We want to find the biaxial strain in its plane at which VWTe2S2 (single layer) has a mean nearest-neighbour distance of 2.4988 Å, to within 0.0020 Å, using PBE calculations in GPAW 26.7.0. Calculations are available only at the following settings: -1.5, 0, +1.5 and +3 %.

We begin at 0 % and obtain 2.4901 Å.
The value so far is too low. Since stretching a crystal usually moves its atoms apart, the next setting to try is +3 %, which gives 2.5129 Å.
Drawing a straight line through the two most recent results, the target lies at roughly +1.1 %. At the nearest setting, +1.5 %, the result is 2.4983 Å.
Since this agrees with 2.4988 Å within the tolerance, the search is complete after three runs.